Among 11 crystals that contain manganese, we search for one with a maximum atomic spin moment of 3.8 μB within 0.1 μB, calculating each candidate separately with PBE in VASP. The table below lists the volume per atom of every candidate, taken from earlier calculations.

| candidate | structure | volume per atom (Å³) |
|---|---|---|
| Sr3MnP3 | Cmce | 26.3 |
| MnFeNi5Pt | Immm | 12.0 |
| MnFe3P2 | Pm | 11.3 |
| Mn12Tl2Ni9P6 | Fm-3m | 11.8 |
| MnCo | CsCl type | 11.6 |
| Mn2CoSn | F-43m | 14.4 |
| Mn3Rh4Si3 | Cmc2_1 | 13.9 |
| MnNi4PdPt2 | Pmm2 | 13.1 |
| Lu5Mn6Co13 | R-3m | 13.8 |
| Ca5Mn2Sb6 | Pbam | 29.4 |
| La2MnZn4Pb | Cmcm | 22.5 |

Among crystals that contain manganese, a larger volume per atom has mostly come with a larger maximum atomic spin moment in earlier results. The search used this to decide which candidate to try.

Starting with MnFeNi5Pt, the calculated maximum atomic spin moment is 3.4 μB. Since the value is too low, the next candidate is Mn2CoSn, with a larger volume per atom of 14.4 Å³. Its result is 3.1 μB. The result for Mn2CoSn moved away from the target, against the rule of thumb, so the volume per atom is not all that counts. The search continues. Since the value is too low, the next candidate is La2MnZn4Pb, with a larger volume per atom of 22.5 Å³. Its result is 3.7 μB. The result matches the target of 3.8 μB within the tolerance, so this crystal is the one sought.